Adjusting the pressure until SrFePbBiO6 (F-43m) has the required volume per atom

Which pressure puts the volume per atom of SrFePbBiO6 (F-43m) at 12.860 Å³, within 0.040 Å³? Calculations with PBEsol in VASP 6.6.1 settle it. Runs are only available at 0, 3, 6 and 9 GPa.

Starting at 3 GPa: 13.122 Å³. Since pressure lowers the volume per atom and the value so far is too high, 6 GPa is the next setting to try. It gives 12.870 Å³. That meets the target of 12.860 Å³ within the tolerance, so no further runs are needed.